### Adjusting share of Zn replaced by Cd to obtain a given volume per atom for ZnS (P6_3mc)

The aim is to find, by calculation with PBEsol in VASP, the share of Zn replaced by Cd for which the volume per atom of ZnS (P6_3mc) equals 24.52 Å³ within 0.20 Å³. Calculations are available at 0, 37.5, 62.5, 87.5 and 100 % and at no other settings.

The first run, at 62.5 %, gives 22.57 Å³. Too low as it stands, the result leaves open which direction to take, so a second calculation follows at 37.5 %. It yields 21.19 Å³. The linear estimate from the last two runs is about 98 %, and the nearest available setting, 100 %, yields 24.81 Å³. Since the results at 62.5 % and 100 % bracket the target, 87.5 %, which lies between them, is tried next, giving 24.06 Å³. Both 87.5 % and 100 %, adjacent in the list of settings, give results on opposite sides of the target of 24.52 Å³, and neither is close enough. The nearer is 100 %, with 24.81 Å³. Interpolating linearly between them gives about 95 %.